## Search over biaxial strain in its plane for a set mean nearest-neighbour distance of NbSe2 (single layer)

The question is which biaxial strain in its plane brings the mean nearest-neighbour distance of NbSe2 (single layer) to 2.5968 Å, within 0.0010 Å. Calculations with LDA in SIESTA answer it. The set of possible settings is limited to -1.5, -0.75, 0, +0.75 and +1.5 %.

Run one is at 0 %. It gives 2.5944 Å. So far the result is too low. Since stretching a crystal usually moves its atoms apart, the next setting is +0.75 %. It gave 2.5998 Å. The search ends without a match. The target of 2.5968 Å lies between the results for 0 % and +0.75 %. Both results fall outside the tolerance. 0 % comes closest, with 2.5944 Å. Linear interpolation puts the target at about +0.33 %.